Adjusting the biaxial strain in the (001) plane until CsSO2F (Pnma) has the required band gap

Goal: find the biaxial strain in the (001) plane at which CsSO2F (Pnma) has a band gap of 7.019 eV (±0.004 eV). All runs used PBE0@PBE in GPAW 26.7.0. The structures were relaxed with PBEsol beforehand. Runs are only available at -3, -2, -1 and 0 %.

Starting at -2 %: 6.996 eV. That falls short, and the direction isn't clear from one run. At -3 % I get 6.967 eV.

A straight line through the last two runs reaches the target at about -1.2 %. The nearest available setting is -1 %, which gives 7.022 eV. That meets the target of 7.019 eV within the tolerance, so no further runs are needed.